The question is which of 14 tellurium vacancies has a defect formation energy of 2.391 eV, within 0.050 eV. The defect formation energy is calculated for one candidate at a time with PBE+D3(BJ) in the unnamed plane-wave code.

For reference, maximum shift of a host atom is listed below for all candidates, taken from calculations made earlier.

```
candidate   crystal structure                                                defect  max. shift of a host atom (Å)
VMoTe2S2                 P3m1           Te vacancy (next to 3 Mo), cell of 23 atoms                            0.1
MoTe2                  P2_1/m            Te vacancy (site 1 of 4), cell of 23 atoms                            0.3
PtSnTe4                  P2/m  Te vacancy (next to 2 Pt and 1 Sn), cell of 23 atoms                            0.6
TaNbTe2S2               P-6m2                          Te vacancy, cell of 23 atoms                            0.2
In2TeSe                    Cm            Te vacancy (site 2 of 4), cell of 31 atoms                            0.9
TiMoTe2Se2               P3m1           Te vacancy (next to 3 Ti), cell of 23 atoms                            0.7
BiSb3Te4S2                R3m            Te vacancy (site 3 of 4), cell of 29 atoms                            0.5
Mo2Te2SeS                P3m1            Te vacancy (site 2 of 2), cell of 23 atoms                            0.1
Zr2TeS3                  P3m1                          Te vacancy, cell of 23 atoms                            0.6
HfTe2               CdI2 type                          Te vacancy, cell of 26 atoms                            0.3
BiSb3Te3S3                R3m           Te vacancy (next to 3 Sb), cell of 29 atoms                            0.4
W2Mo2Te7Se                 Pm            Te vacancy (site 6 of 7), cell of 23 atoms                            0.1
Bi2Sb4Te9                  Cm            Te vacancy (site 1 of 9), cell of 29 atoms                            0.4
BaZrTe6                  Amm2            Te vacancy (site 1 of 6), cell of 31 atoms                            0.3
```

For tellurium vacancies, earlier results indicate that the defect formation energy is mostly lower when the maximum shift of a host atom is larger. This trend was applied when selecting candidates.

1. For the Te vacancy in BiSb3Te4S2, the first candidate, a defect formation energy of 1.644 eV is calculated.
2. Too low a value is found, so the search moves to a smaller maximum shift of a host atom. For the Te vacancy in TaNbTe2S2, with 0.2 Å, 1.661 eV is obtained.
3. The value lies below the target, and a candidate with a smaller maximum shift of a host atom is taken: the Te vacancy in VMoTe2S2 (0.1 Å), which gives 2.380 eV.

The search is complete at this point. The crystal sought is this one, found after three runs.